# Adjusting the strain along [1-100] under uniaxial stress to set the density of AlFeBi2O6 (R3)

For AlFeBi2O6 (R3), the aim was to find the strain along [1-100] under uniaxial stress at which the density came to 7.97 g/cm³, to within 0.01 g/cm³. This was done by calculations with PBE, using VASP. No settings other than -1.2, 0, +1.2 and +2.4 % could be used for the runs.

The value obtained in the first run, at 0 %, was 8.08 g/cm³.

The value obtained so far was too high. Since stretching a crystal usually lowers its density, the next run used +2.4 %, which gave 7.97 g/cm³. This lay within the tolerance of the target, and the search ended there after two runs.